# Tuning the mean nearest-neighbour distance of TaNi2 (I4/mmm) through the pressure

The task was to set the pressure so that TaNi2 (I4/mmm) had a mean nearest-neighbour distance of 2.5981 Å, within 0.0020 Å. Calculations with PBE in Quantum ESPRESSO 7.5 answered it. We could run the calculations at 0, 3, 6 and 9 GPa and at no other settings.

First we tried 6 GPa. That gave 2.5778 Å. The current value was too low. The next step followed from the fact that pressure usually brings the atoms closer together. We chose 0 GPa. It gave 2.5990 Å. The target of 2.5981 Å was met at 0 GPa, with 2.5990 Å. That took two runs.